Calculations at the PBEsol level with the unnamed code were used to find the pressure for which the minimum direct gap of Sr2TiSnO6 (Pmm2) equals 2.60 eV to within 0.01 eV. Only the settings 0, 2.5, 5 and 7.5 GPa could be sampled in the calculations.

The first calculation, performed at 0 GPa, yielded 2.88 eV. The first run sat at the edge of the available settings and exceeded the target. The search therefore moved inward to 5 GPa, where the result was 2.69 eV. A linear estimate based on the last two results places the target near 7.4 GPa. The closest available setting is 7.5 GPa, at which 2.60 eV was obtained. This result agrees with the target within the tolerance, so that no further runs were required.